Goal: find, among 11 crystals of four elements, a crystal whose density is within 0.20 g/cm³ of 4.91 g/cm³. The density of each candidate is calculated separately with r2SCAN+D3(BJ) in GPAW 26.7.0. Already available is the mean atomic mass of every candidate, as shown below.

| candidate | mean atomic mass (u) |
|---|---|
| GaIn2Sb2As (P3m1) | 103.0 |
| WMoSe2S2 (P-6m2) | 83.6 |
| CsMgBiH6 (P3m1) | 41.4 |
| AlGaCu2Se4 (I-4) | 67.5 |
| Ga3CuP2Se2 (P-4m2) | 61.6 |
| NbAlAs2Cl2 (P2/m) | 56.8 |
| GaAuTeSe (R3m) | 118.3 |
| ReMoTe2Se2 (P3m1) | 115.9 |
| InB5P2N4 (Amm2) | 23.9 |
| ZnHg2Te2S (P3m1) | 125.6 |
| RbKCd2F6 (Fm-3m) | 46.3 |

Earlier results show a trend for crystals of four elements. Those whose mean atomic mass is higher mostly have a higher density, and this guides the selection. For InB5P2N4, the first candidate, the density comes out at 3.15 g/cm³. Since the value is below the target, the next candidate has a higher mean atomic mass: NbAlAs2Cl2 at 56.8 u, giving 4.56 g/cm³. The last two results, on a straight line, place the target near a mean atomic mass of 65.0 u. We take AlGaCu2Se4, the closest of the rest at 67.5 u, and obtain 5.22 g/cm³. Linear estimate from the last two results: a mean atomic mass of about 62.5 u. Nearest remaining candidate: Ga3CuP2Se2 (61.6 u). Result: 4.89 g/cm³. With this result the crystal in question is found, after four runs.